At which share of As replaced by C does the lattice parameter a of Ga3InSbAs3 (Cm) reach 13.8294 Å, within 0.0100 Å? To answer this I ran calculations with PET-OMat-S in UPET. As it stands, we can compute results at 0, 5.56, 8.33 and 16.67 % and at no other settings.

The calculation at 16.67 %, the first of the series, gave 13.5994 Å. 8.33 % was tried next, because the first run, made at the end of the range of settings, gave a value that was too low and left candidates on one side only. It gave 13.7976 Å. This was a step in the right direction but not a sufficient one, so I went on to 5.56 %. It gave 13.8701 Å. I was not able to find a setting that reaches the target. The results for 5.56 % and 8.33 %, which are adjacent among the available settings, bracket 13.8294 Å without either being within the tolerance. The closest result is that of 8.33 %, 13.7976 Å. On a straight line between the two, the target would be reached at about 7.1 %.